## Transverse strain of LaF3 (Pnma) as a function of strain along [100] under uniaxial stress

Using the unnamed code with PBE, runs for LaF3 (Pnma) at different values of strain along [100] under uniaxial stress are made until the transverse strain comes within 0.040 % of -0.442 %. Available settings for the runs: -1, -0.5, +0.5 and +1 %, and no others.

A first run is made at +0.5 % and gives -0.212 %.

Because a crystal that is stretched in one direction usually shrinks across it, a value that is too high means stepping toward +1 %. Result: -0.417 %.

This meets the tolerance. Search finished.